### Pressure as a control on the volume per atom of Re3B (Cmcm)

Using PET-OMAD-S in UPET, we searched for the pressure giving a volume per atom of 11.949 Å³ for Re3B (Cmcm), to within 0.020 Å³. Only the settings 0, 4, 8 and 12 GPa were accessible to the calculations.

The first run, at 0 GPa, gave 12.215 Å³.

Because pressure lowers the volume per atom, and the value so far was too high, we moved to 8 GPa. It gave 11.955 Å³.

It was within the tolerance, so the search stopped there.